The task: find the biaxial strain in the (0001) plane at which Ge11Pb5 (P3m1) has a mean nearest-neighbour distance of 2.6594 Å, give or take 0.0020 Å. Calculations with PET-OMat-S, run in UPET, will answer it. Before you choose, check which settings are available. The calculations exist only for 0, +1, +2 and +3 %.

As a first run, we take 0 %. This gives 2.6300 Å. So far the value is too low. Since stretching a crystal usually moves its atoms apart, the next setting should lie on the side this points to, so we try +1 %. It gives 2.6407 Å.

A straight line through the last two runs reaches the target at about +2.7 %. The nearest available setting is +3 %, which gives 2.6635 Å. The runs at +1 % and +3 % enclose the target, so we try +2 % between them. The result is 2.6518 Å. At the end we have to accept that no setting fits. The target, 2.6594 Å, falls between the results for the neighbouring settings +2 % and +3 %, and neither is within the tolerance. Closest is +3 %, at 2.6635 Å. If we join the two results with a straight line, it crosses the target at about +2.6 %.

To keep track of what we did, the next table gathers each run in the order it was made.

| strain (%) | mean nearest-neighbour distance (Å) |
|---|---|
| 0 | 2.6300 |
| 1 | 2.6407 |
| 3 | 2.6635 |
| 2 | 2.6518 |